Question: which of 12 crystals that contain niobium has a volume per atom of 16.5 Å³, within 0.2 Å³? The volume per atom is calculated with LAK in VASP, one candidate at a time.

The mean atomic mass of each candidate is already known:

```
candidate              mean atomic mass (u)
Nb2WMoO10 (P-4m2)                     44.69
TiNb2AlC2 (P6_3/mmc)                  47.45
Ta5NbSb2 (P-4m2)                     155.15
NbAs (I4_1md)                         83.91
NbVBi2O8 (I-4m2)                      57.48
NbNiSi (half-Heusler)                 59.89
TaNbRu2 (I4/mmm)                     119.00
NbAlO4 (I-4m2)                        30.65
Zr2NbCN2 (Imm2)                       52.56
NbIr6W (P-6m2)                       178.76
NbPtRh2 (P4/mmm)                     123.45
Nb3Al (Pm-3n)                         76.43
```

For crystals that contain niobium, mean atomic mass and volume per atom mostly rise together: a higher mean atomic mass, a larger volume per atom. This guides which candidate comes next. The search starts with Ta5NbSb2. The result is 19.1 Å³. The result is above the target. TaNbRu2 has a lower mean atomic mass (119.00 u) and is tried next. It gives 16.5 Å³. This is the crystal searched for. The search ends.